The target is a formation energy of −1.26 eV/atom, with a tolerance of 0.07 eV/atom. There are 11 crystals of space group C2/m to choose from. We calculate them one at a time, with PBEsol in GPAW.

Each candidate has a known mean atomic mass. The following table lists them.

| candidate | mean atomic mass (u) |
|---|---|
| TaPb2BiO6 | 90.03 |
| GeSnTe2 | 111.63 |
| CsRbCu2S4 | 59.21 |
| Zr7HfN8 | 58.07 |
| Ag3BiSe4 | 106.06 |
| TiNbN2 | 42.20 |
| Ta8Nb2Ge5 | 133.10 |
| YSc3In2P2N4 | 47.62 |
| Pd3As2Se2 | 89.58 |
| Ti4CN3 | 30.69 |
| In2Au3Sb | 157.05 |

Earlier work on crystals of space group C2/m gives us a hint. If the mean atomic mass is higher, the formation energy is mostly higher as well. We follow this hint when choosing.

The first candidate is Ag3BiSe4. Its formation energy comes out as −0.13 eV/atom.

The target is lower than this. We move to a crystal with a lower mean atomic mass. That is YSc3In2P2N4, at 47.62 u. The result is −0.94 eV/atom.

The result is above what we want. We turn to Ti4CN3, which has a lower mean atomic mass of 30.69 u. Its calculation gives −1.68 eV/atom.

A linear estimate from the last two results places the target near a mean atomic mass of 40.30 u. The closest remaining candidate is TiNbN2, at 42.20 u, giving −1.57 eV/atom.

This search ends without finding the wanted crystal. The results so far narrow the mean atomic mass down to a range. The search rule narrows it in the same way. That range runs from 42.20 u to 47.62 u. No untried candidate has a mean atomic mass inside it. The closest we came was TiNbN2, at −1.57 eV/atom.